## Matching a target net spin moment per atom within films with (100) faces that contain nickel

I want to find which of 11 films with (100) faces that contain nickel has a net spin moment per atom of 1.477 μB, within 0.050 μB. I calculate the net spin moment per atom one candidate at a time with PBE in VASP.

From earlier calculations I already have the mean nearest-neighbour distance for every candidate, listed below.

| candidate | crystal structure | film | mean nearest-neighbour distance (Å) |
|---|---|---|---|
| Ni2Rh3(100) | C2/m | 11.3 Å | 2.5466 |
| Ni2Pd(100) | Immm | 5.3 Å | 2.4790 |
| Fe4Ni(100) | C2/m | 17.5 Å | 2.4331 |
| ErNiRuSi2(100) | I-4m2 | 4.0 Å | 2.4113 |
| Fe2Ni3(100) | C2/m | 7.2 Å | 2.4343 |
| FeNi3(100) | Pmmn | 8.1 Å | 2.4616 |
| FeNi2(100) | I4/mmm | 5.0 Å | 2.4172 |
| Ni3Pd2(100) | C2/m | 11.2 Å | 2.5265 |
| FeNi4(100) | C2/m | 3.6 Å | 2.3969 |
| CoNiPt(100) | Imm2 | 5.3 Å | 2.4616 |
| NiCuAuPt3(100) | – | 9 Å, Ni at the surface | 2.5591 |

In earlier results for films with (100) faces that contain nickel, the mean nearest-neighbour distance and the net spin moment per atom mostly move in opposite directions, with a larger mean nearest-neighbour distance usually meaning a smaller net spin moment per atom. This guides my choice.

The first candidate is NiCuAuPt3(100), and its net spin moment per atom comes out as 0.223 μB. Too low, so I move to a smaller mean nearest-neighbour distance and pick Fe2Ni3(100) (2.4343 Å). The result is 1.489 μB. The result is close enough to 1.477 μB, which makes this the crystal I was after.